### Finding the biaxial strain in its plane that gives Bi2S3 (single layer) a chosen effective hole mass

The question was at which biaxial strain in its plane the effective hole mass of Bi2S3 (single layer) reached 1.548 mₑ, within 0.060 mₑ. We answered it with r2SCAN calculations in the unnamed plane-wave code. The available settings were -2, 0, +1 and +2 %. No others could be used.

We started at 0 %. The result was 1.361 mₑ. This was too low. With one run only, the direction was unknown. A run at +2 % gave 1.737 mₑ. The linear estimate from the last two runs was about +1.0 %. The nearest setting we could use was +1 %. There the value was 1.526 mₑ. That met the tolerance. The search was over after three runs.

The table below lists all runs in the order they were made.

```json
[
  {"strain (%)": 0, "hole mass (mₑ)": 1.361},
  {"strain (%)": 2, "hole mass (mₑ)": 1.737},
  {"strain (%)": 1, "hole mass (mₑ)": 1.526}
]
```